The following runs, performed with LDA in VASP, seek the biaxial strain in the (001) plane that brings the mean nearest-neighbour distance of W2Mo (Cmme) to 2.698 Å, with a tolerance of 0.001 Å. Calculations are available only at the following settings: 0, +1.2, +2.4 and +3.6 %.

A first calculation at 0 % returns 2.705 Å. At the extreme setting used first, the value was too high. This leaves only the settings on one side to be tried. The run at +2.4 % gives 2.691 Å. Linear estimation from the two latest results suggests a setting of about +1.2 %. The nearest one available, +1.2 %, returns 2.698 Å. The result is within the tolerance, so no further run is needed. In total, three runs were made.